**Biaxial strain in the (001) plane needed for SrPb3 (Cu3Au type) to reach a target density**

The task was to find the biaxial strain in the (001) plane at which the density of SrPb3 (Cu3Au type) reached 9.20 g/cm³, within 0.01 g/cm³. This was determined with SevenNet-0 calculations in SevenNet 0.13.0. Only the settings -3, -2, -1 and 0 % were available for runs.

At -3 %, the initial run yielded 9.38 g/cm³. Because stretching a crystal usually lowers its density, and because the value so far was too high, the search continued with -2 %. This run gave 9.32 g/cm³.

By linear estimate from the two latest runs, the target lay near 0.0 %. The next run used 0 % and gave 9.20 g/cm³. This was within the tolerance, and the search ended after three runs.